Selecting by maximum zone-centre phonon frequency without LO shift among crystals of space group P-3m1

I sought, among 11 crystals of space group P-3m1, a crystal with a maximum zone-centre phonon frequency without LO shift of 624.62 cm⁻¹ within 20.00 cm⁻¹. The maximum zone-centre phonon frequency without LO shift was computed with PBEsol in VASP 6.6.1, one candidate at a time.

The following table summarises the bulk modulus of each candidate, taken from calculations carried out earlier.

```
candidate  bulk modulus (GPa)
Ca2MgSe3                   56
In2CuAg                    76
Y3Mg2Sn                    54
Zr2CN4                    170
Ti3CN2                    288
Ca2MgO3                   126
Cs2NaBr3                   14
Ca2MgS3                    67
Ti2NbAl3                  123
Zr2BC                     199
Mg4ZnSnO6                 150
```

Among crystals of space group P-3m1, a higher bulk modulus has mostly gone together with a higher maximum zone-centre phonon frequency without LO shift in earlier results, and I let this guide my choice.

1. The first candidate is Y3Mg2Sn, with a maximum zone-centre phonon frequency without LO shift of 235.31 cm⁻¹.
2. This is too low, so I turned to a crystal with a higher bulk modulus: Ca2MgO3, whose bulk modulus is 126 GPa. It gives 556.60 cm⁻¹.
3. From the last two results, a linear estimate gives a bulk modulus of about 141 GPa for the target. The candidate left with the closest bulk modulus is Mg4ZnSnO6 (150 GPa), and it gives 631.45 cm⁻¹.

This is the crystal I was looking for, so the search ends here, after three runs.